The task is to find the biaxial strain in the (010) plane at which K2Li8TaNbO10 (P1) has a density of 4.07 g/cm³, to within 0.01 g/cm³. Calculations with LDA, performed in Quantum ESPRESSO, provide the answer. Only the settings -0.8, 0, +0.8 and +1.6 % can be used in the calculations.

Starting at 0 %, the value comes out as 4.17 g/cm³.
The value obtained so far is too high. Since stretching a crystal usually lowers its density, the next run uses +0.8 %, which gives 4.12 g/cm³.
The last two runs suggest, by a linear estimate, a setting of about +1.60 %. The closest one available is +1.6 %, and it yields 4.08 g/cm³.
The result falls within the tolerance, and the search stops after three runs.